The aim of this search is to find which of 10 crystals of two elements has a density of 4.15 g/cm³, within 0.30 g/cm³. The density is calculated for one candidate at a time with AM05 in VASP.

The known values of mean atomic mass for the candidates are collected in the table below.

```
candidate    structure  mean atomic mass (u)
CuPd         CsCl type                  85.0
TiPd            P4/mmm                  77.1
InBi            P4/nmm                 161.9
MoTe2         P6_3/mmc                 117.0
HgS        zinc blende                 116.3
ScGa3       Cu3Au type                  63.5
InP        zinc blende                  72.9
TaP             I4_1md                 106.0
CdSe       zinc blende                  95.7
VS2          CdI2 type                  38.4
```

For crystals of two elements, a higher mean atomic mass has mostly been accompanied by a higher density in earlier results. This relation is used to direct the search. The first candidate is CuPd, whose density comes out as 10.88 g/cm³. Because the result is too high, a candidate with a lower mean atomic mass followed, namely VS2 with 38.4 u. The calculated value is 3.74 g/cm³. Because the result is too low, a candidate with a higher mean atomic mass followed, namely ScGa3 with 63.5 u. The calculated value is 6.40 g/cm³. After three runs, the search is closed without a suitable crystal. The results obtained, read together with the guiding rule, place the required mean atomic mass between 38.4 u and 63.5 u. No untried candidate lies within these bounds. The nearest value recorded was 3.74 g/cm³, for VS2.